# Search among bismuth-doped crystals that contain silicon for a target maximum gap near the Fermi level

We look for a crystal among 15 bismuth-doped crystals that contain silicon with a maximum gap near the Fermi level of 0.7 eV, to within 0.1 eV. Each run covers one candidate, with r2SCAN in VASP 6.6.1. For each candidate, the distance to the site's neighbours from earlier calculations is listed below.

```
candidate   crystal structure                      defect  mean distance to neighbours (Å)
SiS2                   P2_1/c  Bi-doped, cell of 36 atoms                            2.613
SnSiO4                   P2_1  Bi-doped, cell of 24 atoms                            2.209
Si4Sn                    C2/m  Bi-doped, cell of 30 atoms                            2.692
Si4Ge5Sn                   Cm  Bi-doped, cell of 30 atoms                            2.736
SiO2                    I-42d  Bi-doped, cell of 48 atoms                            2.102
ZnSiAs2                 I-42d  Bi-doped, cell of 32 atoms                            2.738
Si3Ge5Sn2                Imm2  Bi-doped, cell of 30 atoms                            2.740
SiGe3                     R3m  Bi-doped, cell of 28 atoms                            2.706
Si3GeO8                  Cmmm  Bi-doped, cell of 24 atoms                            2.283
TiSiC2                   P3m1  Bi-doped, cell of 48 atoms                            2.270
Si                    diamond  Bi-doped, cell of 54 atoms                            2.616
SiGe3O8                  Pmmm  Bi-doped, cell of 36 atoms                            2.093
Mg2Si2AsP3                 C2  Bi-doped, cell of 64 atoms                            2.691
SiGe2                   I-4m2  Bi-doped, cell of 30 atoms                            2.705
Si3Ge3N8                   R3  Bi-doped, cell of 28 atoms                            2.156
```

Earlier results show that for bismuth-doped crystals that contain silicon the distance to the site's neighbours and the maximum gap near the Fermi level mostly move in opposite directions: a larger distance to the site's neighbours, a smaller maximum gap near the Fermi level. The choice follows this rule.

Run 1, Bi-doped Si4Sn: 0.4 eV. This is too low, so next is a crystal with a smaller distance to the site's neighbours: Bi-doped Si, with 2.616 Å. It gives 0.7 eV. This crystal is therefore the one looked for. Search complete after two runs.